PBE calculations in CP2K 2026.2 locate the biaxial strain in the (010) plane that gives KTiTeO (Pmm2) a Fermi velocity of 1.846 ×10⁵ m/s, within 0.004 ×10⁵ m/s. We can run calculations only at -2, -1, 0, +1 and +2 %.

A first calculation at 0 % returns 1.871 ×10⁵ m/s.

That is too high, and one run does not show which way to go, so the second run uses +1 %. It gives 1.846 ×10⁵ m/s. That meets the target of 1.846 ×10⁵ m/s within the tolerance, and the search stops.